This search seeks the share of O replaced by P for which the lattice parameter a of Y3TiO6 (P-62m) equals 6.8974 Å within 0.0040 Å. All runs are PBEsol calculations in VASP 6.6.1. Only the settings 0, 5.56, 8.33 and 16.67 % are available for calculation.

At 8.33 %, the first run yields 6.8850 Å. This value is too low. One run does not show which way to move, so a second run is made at 0 %. It gives 6.7817 Å. The value moved further from the target. The next run is therefore at 16.67 %, on the other side. It yields 6.9052 Å. The search ends without a setting that meets the tolerance. The two neighbouring settings 8.33 % and 16.67 % bracket the target of 6.8974 Å. Their results both lie outside the tolerance. The closest result is 6.9052 Å, obtained with 16.67 %. Interpolating linearly between them gives about 13.4 %.